Target Debye temperature within crystals of space group Pm-3m

The question is which of 12 crystals of space group Pm-3m reaches a Debye temperature of 176.49 K, within 30.00 K. Candidates are calculated one after another using PBE in VASP 6.6.1. Each candidate and its mean nearest-neighbour distance, computed earlier:

```json
[
  {"candidate": "BaB6", "mean nearest-neighbour distance (Å)": 1.956},
  {"candidate": "Sc3SnC", "mean nearest-neighbour distance (Å)": 2.455},
  {"candidate": "Mg4Se3S", "mean nearest-neighbour distance (Å)": 2.719},
  {"candidate": "Cu4Br3Cl", "mean nearest-neighbour distance (Å)": 2.673},
  {"candidate": "Sc4CN3", "mean nearest-neighbour distance (Å)": 2.280},
  {"candidate": "HfTa3C4", "mean nearest-neighbour distance (Å)": 2.257},
  {"candidate": "K8Se3S", "mean nearest-neighbour distance (Å)": 3.296},
  {"candidate": "AlIn3N4", "mean nearest-neighbour distance (Å)": 2.295},
  {"candidate": "CaB6", "mean nearest-neighbour distance (Å)": 1.869},
  {"candidate": "SrB6", "mean nearest-neighbour distance (Å)": 1.903},
  {"candidate": "LiNi3C", "mean nearest-neighbour distance (Å)": 2.034},
  {"candidate": "Mg8SiGe3", "mean nearest-neighbour distance (Å)": 2.766}
]
```

The choice follows earlier results for crystals of space group Pm-3m: those with a larger mean nearest-neighbour distance mostly have a lower Debye temperature. A first calculation for CaB6 gives 900.55 K. Since the value is too high, K8Se3S is tried next for its larger mean nearest-neighbour distance of 3.296 Å. It gives 199.51 K. The search ends here, with this crystal as the answer.